Search among 11 crystals that contain antimony for a minimum optical phonon frequency of 55 cm⁻¹, tolerance 1 cm⁻¹. Each candidate run separately with PBEsol+D3 in SIESTA 5.4.2.

Below is the volume per atom for every candidate, taken from earlier calculations.

```
candidate          volume per atom (Å³)
Ga3SbAs2 (I-4m2)                  24.66
BiSbTeSe2 (R3m)                   28.16
BiSbS3 (R3m)                      23.85
BiSbTe3 (R3m)                     32.18
Sr2Sb2S3O2 (C2/m)                 20.86
BiSbSe3 (R3m)                     26.83
In2SbAs (P-4m2)                   31.26
InSbTeSe2 (R3m)                   26.50
InAlSb2 (R3m)                     31.71
GaSbTeSe2 (R3m)                   24.68
GaSb (wurtzite)                   28.56
```

Among crystals that contain antimony, earlier results link a larger volume per atom to a lower minimum optical phonon frequency in most cases. The choice follows this. First calculation, Sr2Sb2S3O2: 69 cm⁻¹. Too high. Next comes GaSbTeSe2, whose volume per atom is larger at 24.68 Å³. Its result is 63 cm⁻¹. Linear estimate for volume per atom: 29.77 Å³. GaSb is closest among those left, with 28.56 Å³. Value 34 cm⁻¹. Linear estimate: volume per atom near 25.75 Å³. Nearest remaining candidate is InSbTeSe2, at 26.50 Å³. Got 61 cm⁻¹. From the last two results, a straight line points to a volume per atom of about 26.96 Å³. Ran BiSbSe3 (26.83 Å³): 54 cm⁻¹. This crystal is the one we wanted. Search done after five runs.